Calculations with PBEsol in GPAW are used to find the biaxial strain in the (001) plane at which the mean nearest-neighbour distance of AlMo4S8 (F-43m) comes to 2.3120 Å, within 0.0006 Å. Calculations can be carried out only at the following settings: -1.5, -0.75, 0, +0.75 and +1.5 %.

A first run was made at 0 %, giving 2.3100 Å. The value obtained so far is too low. Since stretching a crystal usually moves its atoms apart, the next run is made with +1.5 %, which gives 2.3145 Å.

A linear estimate from the last two runs places the target near +0.67 %. The closest available setting is +0.75 %, where 2.3124 Å was obtained. The result lies within the tolerance of the target, and no further runs are made. In total, three runs were required.